### Finding the biaxial strain in the (010) plane that gives ReW2MoS8 (Pmm2) a chosen density

We want to find the biaxial strain in the (010) plane at which ReW2MoS8 (Pmm2) has a density of 7.36 g/cm³, give or take 0.01 g/cm³. To get there we run PBE+D3(BJ) calculations in VASP 6.6.1. The settings we can run are -0.75, 0, +0.75 and +1.5 %, and those are the only ones available to us.

Starting at 0 %, we get 7.27 g/cm³. The result is too low. It helps to recall that stretching a crystal usually lowers its density. Following that, we try −0.75 %, which gives 7.35 g/cm³. That falls within the tolerance, so we are done.